## Selection among films that contain selenium by ionisation energy

To identify which of 9 films that contain selenium has an ionisation energy of 5.25 eV within 0.05 eV, we compute the ionisation energy of individual candidates sequentially with PBE+D3 in GPAW. Prior to these calculations, all structures had been relaxed using PBE.

Previously calculated values of the band gap are available for all candidates and are reported in the table that follows.

| candidate | crystal structure | film | band gap (eV) |
|---|---|---|---|
| Si2SeO3(001) | – | 7 Å, Se at the surface | 2.4 |
| Cd2TeSe(11-20) | P3m1 | 9.1 Å | 1.5 |
| Zn2TeSe(11-20) | P3m1 | 8.4 Å | 1.9 |
| BaSeS(010) | Cc | 4.9 Å | 1.7 |
| InCuSe2(100) | Pmn2_1 | 8.3 Å | 0.4 |
| CuAgGeSe3(010) | Cm | 6.2 Å | 0.5 |
| CdHgTeSe(11-20) | P3m1 | 11.4 Å | 0.9 |
| Zn2SeS(10-10) | P6_3mc | 3.4 Å | 2.2 |
| MgZnSe2(11-20) | P3m1 | 8.3 Å | 2.4 |

Among films that contain selenium, previous calculations indicate that a larger band gap generally accompanies a higher ionisation energy, and the selection is made accordingly.

We begin with CuAgGeSe3(010), for which the ionisation energy comes out as 4.90 eV. With the result too low, CdHgTeSe(11-20) is selected for its larger band gap (0.9 eV). Its calculated value is 5.25 eV. With this result, the desired crystal has been found after two runs in total.